Which of these 12 crystals that contain aluminium has a mean nearest-neighbour distance of 2.4828 Å, within 0.0300 Å? I calculate the mean nearest-neighbour distance one candidate at a time, with PBE+D3 in CP2K. I already have the mean atomic mass for each candidate. It is listed here:

```
candidate	mean atomic mass (u)
AlInBiAs (Pmm2)	106.4
AlIn3As3P (P3m1)	78.4
LiAlCl4 (P-4m2)	29.3
GaAl3N4 (Cm)	25.8
AlIn5Sb4As2 (Pm)	103.2
AlGa4InAs6 (C222)	72.5
AlBPN (P3m1)	20.7
AlInBiP (P3m1)	95.4
Al2InP2N (I-4m2)	40.8
Al2SbP2N (I-4m2)	41.9
SrLiAl3P4 (P-43m)	33.3
Ba2Al2HgO6 (R-3m)	56.8
```

Among crystals that contain aluminium, a higher mean atomic mass has mostly gone with a larger mean nearest-neighbour distance in earlier results. This guides my choice. I begin with SrLiAl3P4 and get a mean nearest-neighbour distance of 2.4148 Å. Below target. The next choice is Al2SbP2N, with a higher mean atomic mass of 41.9 u, giving 2.2128 Å. The rule of thumb fails for Al2SbP2N: its result moved away from the target. The mean atomic mass alone is not enough. I continue. With the result too low, AlGa4InAs6 came next because of its higher mean atomic mass (72.5 u). It gave 2.4861 Å. This crystal meets the target. Done after three runs.